For AgSn2 (P6/mmm), the Fermi velocity should come to 9.302 ×10⁵ m/s, within 0.030 ×10⁵ m/s. Calculations with PBE in VASP 6.6.1 determine the pressure needed. Calculations are available only at the following settings: 0, 2, 4 and 6 GPa.

A first calculation at 0 GPa yields 9.094 ×10⁵ m/s.

Starting at an extreme setting gave a value below the target. The remaining candidates therefore all lie on one side, and 2 GPa is tried next. The result is 9.298 ×10⁵ m/s.

Here the result meets the tolerance, and the search ends.